Finding the pressure that gives TiO2 (I4_1/amd) the wanted density

This memo describes a search for the pressure at which TiO2 (I4_1/amd) has a density of 4.04 g/cm³, within 0.01 g/cm³. Each run is a calculation with rSCAN in VASP. Runs are possible at 0, 3, 6, 9 and 12 GPa and at no other setting.

The search begins at 0 GPa. The result is 3.86 g/cm³. With the result too low, the choice of the next setting follows from the fact that pressure raises the density. Running 6 GPa gives 3.98 g/cm³. The straight line through the last two points crosses the target at about 9.0 GPa. Running at 9 GPa, the closest available setting, gives 4.04 g/cm³. The value falls within the tolerance of the target, which completes the search in three runs.

The table below lists every run described above, in the order in which they were carried out.

```
pressure (GPa)	density (g/cm³)
0	3.86
6	3.98
9	4.04
```